Screening crystals that contain sulfur for a target minimum direct gap

Among 8 crystals that contain sulfur, the search looks for a minimum direct gap of 0.95 eV, within 0.05 eV. Each candidate is calculated in turn with RPBE in SIESTA. Before these calculations, each structure was relaxed with LDA. The mean atomic mass of each candidate is already known:

```
candidate     structure  mean atomic mass (u)
NaAg2SbS4         I-42m                  61.1
Li2Bi2Se3S         Imm2                  87.6
IrSbS            Pmn2_1                 115.3
Mg3ZnS4          P4/mmm                  33.3
NaAg2AsS4         I-42m                  55.2
NaNbAg2S4         I-42m                  57.5
NaAg2PS4          I-42m                  49.7
Na4Ag4TeSe2S       I4mm                  70.1
```

Among crystals that contain sulfur, a higher mean atomic mass has mostly gone with a smaller minimum direct gap in earlier results, and the choice follows this.

1. Calculated first, NaAg2PS4 has a minimum direct gap of 2.36 eV.
2. Too high. Next comes Li2Bi2Se3S, with a higher mean atomic mass of 87.6 u, giving 0.69 eV.
3. That is too low, so a crystal with a lower mean atomic mass is next: Na4Ag4TeSe2S, at 70.1 u. It gives 0.51 eV.
4. The rule of thumb fails for Na4Ag4TeSe2S, whose result moved off target. Since mean atomic mass is not all that counts, more candidates follow. To bring the value up, NaNbAg2S4 follows, whose mean atomic mass of 57.5 u is lower. Result: 0.96 eV.

The match to 0.95 eV identifies this crystal as the one sought. Four runs were made in all.